# Selecting from crystals of three elements by Young's modulus

Using SIESTA with PBE+D3(BJ), candidates from 11 crystals of three elements are calculated one by one until one has a Young's modulus of 209.5 GPa within 7.0 GPa.

Each candidate's mean nearest-neighbour distance, known from earlier calculations, is shown in the table.

| candidate | mean nearest-neighbour distance (Å) |
|---|---|
| Li2CuBr3 (P-3m1) | 2.6835 |
| MgGeN2 (R3m) | 1.8974 |
| MgSnN2 (R3m) | 2.0657 |
| Zn3CdO4 (P-43m) | 2.0135 |
| Cs3BrCl2 (P-6m2) | 3.5110 |
| ZnSiN2 (R-3m) | 1.9919 |
| Al4Sb3As (P-43m) | 2.5740 |
| MgSiN2 (P3m1) | 1.7928 |
| Mg3HgO4 (Cmmm) | 2.1508 |
| Ga2TeSe (P-6m2) | 2.5341 |
| Cs2CdF4 (I4/mmm) | 2.4467 |

Among crystals of three elements, earlier results show that a larger mean nearest-neighbour distance mostly goes with a lower Young's modulus, and the choice follows this. The first candidate is MgSnN2, and its Young's modulus comes out as 135.2 GPa. Since the result falls short of the target, MgSiN2 follows, with a smaller mean nearest-neighbour distance of 1.7928 Å, and yields 213.8 GPa. This is the crystal that was looked for. It meets 209.5 GPa, and the search needed two runs.